This section looks for the biaxial strain in the (100) plane at which the in-plane stress of ZrTiCu2 (Amm2) is −2.9 GPa, within 0.3 GPa. All runs use PBEsol in GPAW. Calculations can be carried out only at the following settings: -1.6, -0.8, +0.8 and +1.6 %.

A first run at −0.8 % yields −1.5 GPa. Physically, more stretching needs more tensile stress. The value so far being too high, the next run uses −1.6 % and produces −3.0 GPa. The search is complete, since this value is within the tolerance.